Finding the biaxial strain in the (001) plane that gives GeO2 (rutile) a chosen band gap

We look for the biaxial strain in the (001) plane at which the band gap of GeO2 (rutile) reaches 0.888 eV within 0.006 eV, and answer this with LDA calculations in PySCF 2.15.1. A relaxation with PBE provides the crystal structures used here. Only the settings 0, +0.75, +1.5 and +2.25 % are open to calculation.

At 0 %, the first run yields 1.012 eV. A first result above the target at the outermost setting leaves only one direction open. The search therefore turns to +1.5 % and finds 0.916 eV. A straight line through the two latest results crosses the target near +1.94 %. We therefore calculate at +2.25 %, the nearest setting, and get 0.885 eV. This lies within the tolerance of the target, so the search ends.